### Finding the right pressure for a chosen band gap in ZrSnS4 (P2/m)

The goal is a band gap of 0.41 eV for ZrSnS4 (P2/m), give or take 0.01 eV. The question is what pressure gets there. We use HSE06 calculations in VASP to find out. Before these calculations, the structures had been relaxed with PBE+D3(BJ). Runs were possible at a fixed set of settings only. These were 0, 0.5, 1, 1.5 and 2 GPa.

The first run is at 0 GPa. It gives 0.47 eV.

A value that is too high at an end of the range leaves just one direction to go. So the search moves to 0.5 GPa. This run gives 0.41 eV.

The value is within the tolerance. No further runs are needed.